We look for the share of Se replaced by P at which LaSe (rock salt) has a volume per atom of 26.930 Å³, within 0.030 Å³, using PBEsol calculations in VASP. Calculations are available only at the following settings: 0, 25, 50, 75 and 100 %.

A first calculation at 0 % yields 27.246 Å³. Starting at an extreme setting gave a value above the target. The remaining candidates therefore all lie on one side, and 25 % is tried next. The result is 27.054 Å³. The linear estimate from the last two runs is about 41 %. We take 50 %, the nearest setting available, and obtain 26.912 Å³. With this value inside the tolerance, no further runs are needed.